Among 13 crystals that contain gallium, the one with an elastic constant C13 of 45.99 GPa, within 3.00 GPa, is sought. The elastic constant C13 is calculated with PBEsol in VASP for one candidate at a time. For each candidate, the formation energy obtained in earlier calculations is shown below.

```
candidate,structure,formation energy (eV/atom)
Mg2GaAgSe4,I-42m,-0.81
GaBiTeO6,P312,-1.47
LuGaIn2O6,P-6m2,-2.14
GaCuO2,R-3m,-1.41
Ga5Sb3P2,R3m,-0.16
Ga2InP3,P3m1,-0.31
GaAgHg2Se4,I-42m,-0.30
Ga3As2P,I-4m2,-0.34
GaInS3,R32,-0.55
GaTlSe2,I4/mcm,-0.53
AlGa4Sb5,I-4m2,-0.11
GaIn5SbP5,P3m1,-0.15
GaInBi2,P3m1,0.09
```

The choice of candidates is guided by earlier results for crystals that contain gallium, in which a higher formation energy mostly goes with a lower elastic constant C13. The calculation of GaTlSe2 is carried out first and gives 18.23 GPa. A lower formation energy is sought in the next candidate because the last result lies below the target. This leads to Mg2GaAgSe4, with −0.81 eV/atom, which gives 46.23 GPa. This crystal is therefore accepted as the one looked for, and the search is concluded.